**Setting the strain normal to the plane of Ga5Sb3As2 (R3m) by adjustment of biaxial strain in the (0001) plane**

The task is to determine the biaxial strain in the (0001) plane at which the strain normal to the plane of Ga5Sb3As2 (R3m) reaches -0.72 %, within 0.20 %. This is addressed by calculations with SevenNet-l3i5+D3(BJ) in SevenNet. Only the following settings can be evaluated: -2, -1, +1 and +2 %.

An initial run is made at +2 % and gives -1.56 %.

With the result too low, the next setting is chosen on the side indicated by physics: a crystal that is stretched in a plane usually gets thinner across it. The run at +1 % returns -0.80 %.

The result is close enough to the target, and the search stops after two runs.